This search looks for the biaxial strain in the (001) plane that brings the volume per atom of AlAgTeSe (Cc) to 26.513 Å³, to within 0.030 Å³, using PET-OMAD-S calculations in UPET. The set of permitted settings is limited to -3.6, -2.4, -1.2 and 0 %.

A first calculation at 0 % gives 26.901 Å³. The result is too high, and because stretching a crystal usually gives it more volume, the search moves to -1.2 %. This run gives 26.715 Å³. From the last two runs, a linear estimate places the target at about -2.5 %. At -2.4 %, the nearest setting available, the result is 26.503 Å³. This value is close enough to the target, and the search stops here.